## Finding the shear strain between [100] and [001] that gives In4AsP3 (Amm2) a chosen mean nearest-neighbour distance

In this part I wanted to find out at which shear strain between [100] and [001] the mean nearest-neighbour distance of In4AsP3 (Amm2) reaches 2.5917 Å, within 0.0006 Å. To answer this I ran calculations with PBE in VASP. I could only run the calculations at 0, +1.5, +3 and +4.5 %.

The first calculation was at +3 %, and the result was 2.5856 Å. The first result was too low. To see which direction would bring it up, I also calculated at 0 % and got 2.5919 Å. That is close enough to the target of 2.5917 Å, and the search ended after two runs. Between the runs, the value should pass exactly 2.5917 Å at about +0.10 %, according to an interpolation.